Screening crystals of space group P4/mmm for a target volume per atom

From a set of 8 crystals of space group P4/mmm, a crystal with a volume per atom of 20.43 Å³ is sought, with a tolerance of 0.80 Å³. The volume per atom is computed for one candidate at a time using PBE in the unnamed plane-wave code.

For all candidates, the mean atomic mass is available in advance. The values are as follows.

| candidate | mean atomic mass (u) |
|---|---|
| Li | 6.9 |
| Cs3Sc2 | 97.7 |
| CuSb | 92.7 |
| SrHfO | 94.0 |
| Ta2PtS4 | 97.9 |
| GaP4 | 38.7 |
| Al4FeCo3 | 42.6 |
| ZnBrF5 | 34.3 |

Previous calculations on crystals of space group P4/mmm show a tendency for the volume per atom to be larger when the mean atomic mass is higher. This tendency informs the choice of the next candidate.

CuSb is taken as the first candidate. The calculated volume per atom is 19.48 Å³.

This is too low, so a crystal with a higher mean atomic mass is chosen next: SrHfO, with a mean atomic mass of 94.0 u. It gives 20.64 Å³.

This crystal is therefore the one sought, and the search ends after two runs.